The aim here is to find the strain along [0001] under uniaxial stress that gives MgSnO3 (R3c) a density of 5.719 g/cm³, within 0.004 g/cm³. All runs use PBEsol, in Quantum ESPRESSO. Runs are available only at -3, -2, -1 and 0 %.

A first run is made at 0 %. The result is 5.664 g/cm³.

The next run uses -2 % and gives 5.721 g/cm³. This choice follows from the last result, which was too low, and from the fact that stretching a crystal usually lowers its density. The result is close enough to the target. The search took two runs.